## Searching crystals of space group R32 that contain bismuth for a target volume per atom

Among 13 crystals of space group R32 that contain bismuth, we want one whose volume per atom is 23.015 Å³, within 0.500 Å³. The volume per atom is calculated for each candidate in turn, with r2SCAN in the unnamed plane-wave code. Each candidate's mean atomic mass is known beforehand and is listed here.

```
candidate  mean atomic mass (u)
In5Au6Bi                  163.7
LaAl2BiO6                  49.8
CrBiO3                     61.8
LaTi2BiO6                  54.0
InAu6Bi5                  195.1
ScBiO3                     60.4
TiAl2BiO6                  40.7
YAl2BiO6                   44.8
NaLiBi2O6                  54.4
LaSc2BiO6                  53.4
AlBiO3                     56.8
ScAl2BiO6                  40.4
LaIn2BiO6                  67.4
```

The choice is guided by earlier results for crystals of space group R32 that contain bismuth, where a higher mean atomic mass usually came with a larger volume per atom. We start with ScBiO3. Its volume per atom is 13.994 Å³. That is too low, so we move to a crystal with a higher mean atomic mass: InAu6Bi5, at 195.1 u. It gives 25.170 Å³. A straight line through the last two results puts the target at a mean atomic mass of about 169.1 u. Of the crystals left, In5Au6Bi comes nearest, at 163.7 u, and it gives 22.913 Å³. So this is the one, and the search ends here.